This section determines, by PBEsol calculations in VASP, the biaxial strain in the (11-20) plane for which the density of Co3Cu (P-3m1) is 9.53 g/cm³, within 0.02 g/cm³. The admissible settings for a run are limited to -1.5, -0.75, 0, +0.75 and +1.5 %.

The search begins at 0 %, where the result is 9.43 g/cm³. At this stage the result was too low. It is known that stretching a crystal usually lowers its density. Accordingly, the search moved to −1.5 %, where the calculated value was 9.59 g/cm³. A linear estimate from the last two runs places the target near −0.94 %. The closest available setting is −0.75 %, which gives 9.52 g/cm³. This result lies within the tolerance, and the search ended.

In order of execution, the runs were as follows.

| strain (%) | density (g/cm³) |
|---|---|
| 0 | 9.43 |
| −1.5 | 9.59 |
| −0.75 | 9.52 |